We search 11 crystals that contain sulfur for a band gap of 0.79 eV. The tolerance is 0.07 eV. Candidates are calculated one at a time with PBEsol in GPAW 26.7.0. The atomic positions and cells had already been relaxed with r2SCAN.

The mean atomic mass is available for all candidates:

```
candidate          mean atomic mass (u)
CdPb3Te2S2 (Cmm2)                131.67
ZnS (wurtzite)                    48.72
PbSnS2 (Amm2)                     97.51
MgSc4ZnS8 (F-43m)                 37.57
Pb2SeS (P4/mmm)                  131.36
AgSbSeS (R3m)                     85.17
ZnGaAsS (R3m)                     60.52
Pb6Te3SeS2 (Cm)                  147.42
Ba2Li2CS (P-6m2)                  55.44
Li3TaSe3S (R3m)                   58.84
MgCd5SeS5 (P31m)                  68.80
```

Earlier results on crystals that contain sulfur help here. Where the mean atomic mass is higher, the band gap is mostly smaller. The next candidate is chosen on this basis. First candidate: Ba2Li2CS, with a band gap of 0.41 eV. Too low. The next choice is MgSc4ZnS8, whose mean atomic mass is lower, at 37.57 u. Its result is 0.84 eV. This is the crystal we wanted. No further candidates are needed.